The question here is what strain along [100] under uniaxial stress brings the volume per atom of TiReMo2S8 (Imm2) to 17.30 Å³, to within 0.01 Å³. Calculations with vdW-DF-C09 in SIESTA 5.4.2 answer it. For this check, the available settings are -0.5, 0, +0.5 and +1 %, so the answer has to come from one of those.

The first calculation, at 0 %, gives 17.35 Å³.

Stretching a crystal usually gives it more volume. Given that the value is too high, -0.5 % is the sensible next setting, and it gives 17.30 Å³. That meets the target of 17.30 Å³ within the tolerance. The search is finished.